Which of the 14 crystals that contain oxygen has a density of 8.9 g/cm³, within 0.2 g/cm³? We calculate the density of one candidate after another with PET-OMat-S in UPET. For each candidate, the mean atomic mass is known in advance, as the following table shows.

| candidate | structure | mean atomic mass (u) |
|---|---|---|
| Zr2HfTiO8 | I-4 | 44.73 |
| Mg4CdO5 | Cm | 28.96 |
| MgPb2TeO6 | P4/mmm | 66.23 |
| Li2TaVO6 | R-3 | 34.18 |
| Ca2MnPbO6 | I4/m | 43.83 |
| KMoO4 | I4_1/a | 33.17 |
| LaFe3B4O12 | R32 | 27.08 |
| Hf3N2O3 | Cmcm | 76.44 |
| LiGe2BiO6 | P4/mmm | 45.72 |
| Ti2VMoO8 | Cmm2 | 30.88 |
| YbZrWO6 | P4mm | 60.46 |
| AgSbO3 | cubic perovskite | 55.53 |
| MgZnSn2O6 | Cm | 42.31 |
| SrZrCo2O6 | P4/mmm | 39.27 |

To decide which candidate to try, we rely on earlier results for crystals that contain oxygen, in which those with a higher mean atomic mass mostly also have a higher density. The first candidate is Li2TaVO6, whose density comes out at 5.6 g/cm³. The result is too low, so we pick YbZrWO6, which has a higher mean atomic mass of 60.46 u. Its calculation gives 7.1 g/cm³. As this falls short, the next choice is Hf3N2O3, whose mean atomic mass of 76.44 u is higher, and its result is 9.0 g/cm³. The search is thus finished after three runs, since this crystal is the one we set out to find.